**Finding the biaxial strain in the (001) plane that gives Cr3Ge (Pm-3n) a chosen density**

The aim here is to find the biaxial strain in the (001) plane that gives Cr3Ge (Pm-3n) a density of 7.78 g/cm³, within 0.02 g/cm³. All runs use PBE, in VASP. The calculations cover only the settings -2, -1, 0, +1 and +2 %.

A first run is made at 0 %. The result is 7.89 g/cm³.

The result so far is too high. Since stretching a crystal usually lowers its density, the next setting is +2 %. It gives 7.68 g/cm³.

By a linear estimate from the last two runs, the target lies at about +1.0 %. The next run is at +1 %, the closest setting. It gives 7.78 g/cm³.

The result is close enough to the target. The search took three runs.